In this exercise I search 11 crystals that contain tungsten for a formation energy of -2.12 eV/atom, within 0.04 eV/atom, calculating one candidate at a time with PBEsol in VASP. From earlier calculations I already know the mean nearest-neighbour distance of every candidate:

```
candidate	structure	mean nearest-neighbour distance (Å)
WMoS3O	Imma	2.190
WMoO6	P2_1	1.786
TaV4WC6	P-6	2.124
HfTaW2Si4	Pmmm	2.561
Ta2NbWMo2C3N3	Cm	2.160
NbWC2	Pmm2	2.200
WMo3N4	P-3m1	2.149
Ta2Nb2WMoC3N3	Cm	2.172
AgW	Cmme	2.706
ZrVWC2	R3m	2.124
Co2Cu3IrWMo	Pm	2.487
```

Among crystals that contain tungsten, earlier results show that a larger mean nearest-neighbour distance mostly comes with a higher formation energy. So I use the mean nearest-neighbour distance to decide which candidate to try.

The first candidate is TaV4WC6, and its formation energy comes out as -0.16 eV/atom. The result is above the target. I therefore choose WMoO6, with a smaller mean nearest-neighbour distance of 1.786 Å, and get -2.12 eV/atom. It matches the target of -2.12 eV/atom within the tolerance, so this is the crystal I was looking for.